We have 12 chromium-doped crystals. We want one with a substitution energy of −0.9 eV, give or take 0.1 eV. Each candidate is calculated separately with PBE in the unnamed plane-wave code.

Earlier calculations give the distance to the site's neighbours of each candidate. The table below lists these values.

| candidate | crystal structure | defect | mean distance to neighbours (Å) |
|---|---|---|---|
| MnSnO3 | R-3 | Cr-doped, cell of 40 atoms | 2.005 |
| W2Mo5 | C2/m | Cr-doped, cell of 28 atoms | 2.714 |
| WSiC2 | P6_3mc | Cr-doped, cell of 32 atoms | 2.000 |
| V2CoNiSi2 | P-4m2 | Cr-doped, cell of 24 atoms | 2.597 |
| W | bcc | Cr-doped, cell of 32 atoms | 2.724 |
| CdCuF4 | I4/mcm | Cr-doped, cell of 24 atoms | 1.935 |
| W2MoSi6 | Fmmm | Cr-doped, cell of 27 atoms | 2.584 |
| Ti6CN5 | Cmmm | Cr-doped, cell of 24 atoms | 2.106 |
| ScFeGe | P-62m | Cr-doped, cell of 27 atoms | 2.587 |
| SnSiO4 | Cmmm | Cr-doped, cell of 24 atoms | 1.945 |
| MnPt3 | Cu3Au type | Cr-doped, cell of 32 atoms | 2.766 |
| Rb4Ni3Pd3S8 | C2 | Cr-doped, cell of 36 atoms | 2.374 |

Earlier results for chromium-doped crystals show a trend. Those with a larger distance to the site's neighbours mostly have a higher substitution energy. We use this to guide our choice. Let us begin with Cr-doped WSiC2. Its substitution energy is −0.1 eV. The target is lower than this. We move to a crystal with a smaller distance to the site's neighbours. That is Cr-doped CdCuF4, at 1.935 Å. The result is −2.4 eV. The result is below what we want. We turn to Cr-doped SnSiO4, which has a larger distance to the site's neighbours of 1.945 Å. Its calculation gives −1.0 eV. Here we have found the crystal we were looking for. No more candidates need checking.